The aim is to find the strain along [100] under uniaxial stress at which the minimum direct gap of AgNO2 (Imm2) reaches 3.336 eV, within 0.006 eV. Calculations with HSE06@PBE in GPAW are used to answer this. The calculations start from structures previously relaxed with r2SCAN+D3(BJ). Because the runs were restricted to -1.2, 0, +1.2 and +2.4 %, intermediate settings are not considered here.

The first run, at −1.2 %, gives 3.245 eV. Because the opening run at the extreme end of the range already produced a value below the target, the search could move in one direction only. At +1.2 % the result was 3.333 eV. Since the target of 3.336 eV is met within the tolerance, the search stops here.